Goal for CsK2ScV2O8 (P-3m1): find the strain along [11-20] under uniaxial stress that gives a volume per atom of 16.65 Å³, to within 0.01 Å³. Runs are done in VASP 6.6.1 at the PBE level. We can set up runs at -3, -2, -1 and 0 % and at no other setting.

Beginning with 0 %, the value comes out at 16.72 Å³.

So far the value is too high. Known from physics: stretching a crystal usually gives it more volume. Next run uses -2 % and gives 16.57 Å³.

A straight line through the last two runs reaches the target at about -0.9 %. The nearest available setting is -1 %, which gives 16.65 Å³.

Target reached, and the search ends after three runs.